### Tuning the mean nearest-neighbour distance of Zn2BeSeS2 (P3m1) by biaxial strain in the (0001) plane

I need the biaxial strain in the (0001) plane at which Zn2BeSeS2 (P3m1) has a mean nearest-neighbour distance of 2.254 Å, with a tolerance of 0.002 Å. To find it I ran PBEsol+U calculations in Quantum ESPRESSO at several settings. Runs are available only at -1.5, 0, +1.5 and +3 %.

The first run, at -1.5 %, gives 2.224 Å. The value so far is too low. Since stretching a crystal usually moves its atoms apart, I moved to +1.5 %, which gave 2.244 Å. A linear estimate from the last two points puts the target near +3.0 %. I ran the closest setting, +3 %, and got 2.255 Å. That is within tolerance, so I stopped there.